Among 12 crystals with the rock-salt structure, the search looks for a lattice parameter a of 5.45 Å, within 0.07 Å. Each candidate receives its own calculation with WC in SIESTA 5.4.2. Below, the table shows the mean atomic mass of each candidate, available beforehand.

| candidate | mean atomic mass (u) |
|---|---|
| LiH | 4 |
| NaH | 12 |
| HfB | 95 |
| InSe | 97 |
| CdS | 72 |
| GaP | 50 |
| GaN | 42 |
| SnTe | 123 |
| YN | 51 |
| TaSi | 105 |
| MgO | 20 |
| RbO | 51 |

Earlier results for crystals with the rock-salt structure show that those with a higher mean atomic mass mostly have a larger lattice parameter a. This guides the choice of candidates.

InSe comes first and gives 5.87 Å. Since the value lies above the target, the search picks CdS, whose mean atomic mass of 72 u is lower. It gives 5.40 Å. The search ends here, after two runs, with this crystal as the answer.